**Adjusting biaxial strain in its plane to reach a target mean nearest-neighbour distance for GeSe2 (single layer)**

Search over biaxial strain in its plane for GeSe2 (single layer): the mean nearest-neighbour distance should come to 2.5550 Å within 0.0020 Å. Calculations: PBEsol, Quantum ESPRESSO. Calculations can be done at 0, +0.8, +1.6 and +3.2 % only.

Initial setting +1.6 % gives 2.5692 Å. The value so far is too high. Since stretching a crystal usually moves its atoms apart, the next setting is +0.8 %, which gives 2.5606 Å. On a straight line through the last two runs, the target falls at about +0.28 %. The run at 0 %, closest to that, gives 2.5518 Å. Result of the search: no suitable setting. The neighbouring settings 0 % and +0.8 % give results on either side of 2.5550 Å, both outside the tolerance. 0 % comes closest, with 2.5518 Å. On a straight line between the two results, 2.5550 Å is reached at about +0.29 %.